**The biaxial strain in the (0001) plane at which GaAlN2 (P3m1) reaches a chosen band gap**

I looked for the biaxial strain in the (0001) plane at which GaAlN2 (P3m1) has a band gap of 2.49 eV, allowing 0.02 eV either way, using AM05 in Elk 10.4.9. Before these calculations, the structures were relaxed with PBEsol. Please keep in mind that the runs are restricted to 0, +1, +2 and +3 %.

The calculation at 0 %, the first of the series, gave 2.92 eV. With the extreme setting of the first run giving too high a result, every remaining candidate lay on a single side of it. Of these, +1 % was tried next, and the calculation returned 2.84 eV. That moved in the right direction but fell short, so the next run was further on, at +2 %, giving 2.67 eV. On a straight line through the two latest runs, the target falls at about +3.1 %. The run at +3 %, the closest available, gave 2.50 eV. As this is within the tolerance, no further runs were needed. The search took four runs in total.